Finding a crystal with a wanted density among crystals that contain oxygen

There are 9 crystals that contain oxygen to choose from, and the one wanted has a density of 8.85 g/cm³, to within 0.30 g/cm³. Its density is found by calculations with LDA in SIESTA, done for one candidate after another. Before the search starts, the mean atomic mass of each candidate is known. The values are given below.

| candidate | mean atomic mass (u) |
|---|---|
| ScInO3 (R32) | 42 |
| HfSiGe2O8 (Cmm2) | 40 |
| MgHfO3 (I4/mcm) | 50 |
| ZrTiPb2O6 (I4mm) | 65 |
| Zn2CoO3 (Imm2) | 40 |
| LiHO (P4/nmm) | 8 |
| ZnSO4 (F-43m) | 27 |
| TaWO4 (Pmmm) | 71 |
| Ba2CaMoO6 (I4/m) | 51 |

Among crystals that contain oxygen, a higher mean atomic mass has mostly been found together with a higher density in earlier results, so this helped decide which candidate to try next.

For the first candidate, ScInO3, the calculated density is 5.78 g/cm³. Since the result is below the target, a crystal with a higher mean atomic mass is chosen next. This is ZrTiPb2O6, whose mean atomic mass is 65 u, and it gives 8.33 g/cm³. The last two results give a straight line. The target lies at a mean atomic mass of about 70 u. Of the candidates left, TaWO4 is closest (71 u). It gives 10.74 g/cm³. At this point the search has to end. The results so far, read together with the rule we followed, point to a mean atomic mass somewhere between 65 u and 71 u, but there is no candidate left to try in that interval. Of the three runs, the one for ZrTiPb2O6 came nearest, giving 8.33 g/cm³.